Among 14 crystals of space group P3m1, we look for one with an elastic constant C44 of 30.9 GPa, to within 0.7 GPa. Candidates are calculated one after another with Stillinger-Weber in LAMMPS.

For each candidate, the volume per atom is already available from previous calculations:

| candidate | volume per atom (Å³) |
|---|---|
| Zn5CdTe5S | 27.6 |
| Hg3Te2Se | 31.8 |
| Cd3Hg3Se5S | 27.4 |
| Cd2HgSe2S | 26.9 |
| Zn3HgTe2SeS | 25.8 |
| Zn4TeSe3 | 24.3 |
| Zn4Cd4SeS7 | 22.6 |
| Zn4TeS3 | 22.2 |
| Zn2Cd2Te2SeS | 27.3 |
| Hg8Se3S5 | 26.2 |
| Cd4HgS5 | 24.9 |
| ZnCd2HgTe4 | 32.4 |
| Zn5CdSe2S4 | 21.6 |
| Zn2CdHgSe4 | 25.2 |

Within crystals of space group P3m1, earlier results show that candidates with a larger volume per atom mostly have a lower elastic constant C44. The next candidate is chosen accordingly.

The first candidate is Zn4TeSe3. Its elastic constant C44 comes out at 24.7 GPa.

To raise the result, Zn5CdSe2S4 is taken next, with a smaller volume per atom of 21.6 Å³. It gives 30.9 GPa.

The result is within the tolerance, so this is the crystal that was looked for.